**Finding the pressure that gives ZnCoPb2S4 (P4/mmm) a target maximum atomic spin moment**

We look for the pressure that brings the maximum atomic spin moment of ZnCoPb2S4 (P4/mmm) to 1.36 μB, with a tolerance of 0.01 μB. Each run uses WC in SIESTA. The crystal structures were relaxed with PBEsol before these calculations. Only the settings 0, 1, 2 and 3 GPa are available for runs.

The search begins at 0 GPa, which gives 1.49 μB. The first value is too high, and the setting behind it already lies at the edge of the range. The remaining candidates all lie on one side, and 2 GPa comes next. It yields 1.36 μB. That meets the target within the tolerance. The search ends here, after two runs.